## Change in volume per atom of sulfur-doped crystals: search for a target value

Among 9 sulfur-doped crystals, one with a change in volume per atom of 2.581 %, to within 0.090 %, is sought. Each candidate is calculated in turn with SevenNet-l3i5 in SevenNet. For each candidate, the distance to the site's neighbours is known from earlier calculations:

```
candidate   crystal structure                     defect  mean distance to neighbours (Å)
La5Sn3O                I4/mcm  S-doped, cell of 36 atoms                           2.6911
Ba2CuO3                  Immm  S-doped, cell of 30 atoms                           2.2722
Zr3HfCN3                  R3m  S-doped, cell of 32 atoms                           2.4753
In2AsN                   P3m1  S-doped, cell of 36 atoms                           2.6905
HfGe5N8                    Pm  S-doped, cell of 28 atoms                           2.2534
ZrTi3O8                  C222  S-doped, cell of 36 atoms                           2.3885
Hf5C2N3                  R-3m  S-doped, cell of 30 atoms                           2.4451
Ti4NbAl2C3                R3m  S-doped, cell of 40 atoms                           2.3570
Si2GeN4                  Imma  S-doped, cell of 28 atoms                           2.2262
```

Among sulfur-doped crystals, a larger distance to the site's neighbours has mostly gone with a smaller change in volume per atom in earlier results. The search uses this to pick the next candidate.

A first calculation for S-doped Ba2CuO3 yields 4.187 %. The target lies below this value, so S-doped Zr3HfCN3, at a larger distance to the site's neighbours of 2.4753 Å, is calculated next: 2.506 %. This is the crystal sought. The search took two runs.